### Step by step: reaching a chosen mean nearest-neighbour distance in Ge2Se6C (C222) by changing the pressure

Using PBE in GPAW 26.7.0, we calculate the mean nearest-neighbour distance of Ge2Se6C (C222) at several settings of the pressure, looking for the one that gives 2.1548 Å within 0.0020 Å. Runs are available at 0, 1.5, 3 and 4.5 GPa and at no other settings.

To begin, we try 0 GPa. The result is 2.1976 Å. The value so far is too high. We know that pressure usually brings the atoms closer together, so the next setting to try is 3 GPa. It gives 2.1679 Å. From a linear estimate through the last two runs we get about 4.3 GPa, so we run at the nearest available setting, 4.5 GPa. It gives 2.1558 Å. This is within the tolerance of the target, so the search ends here after three runs.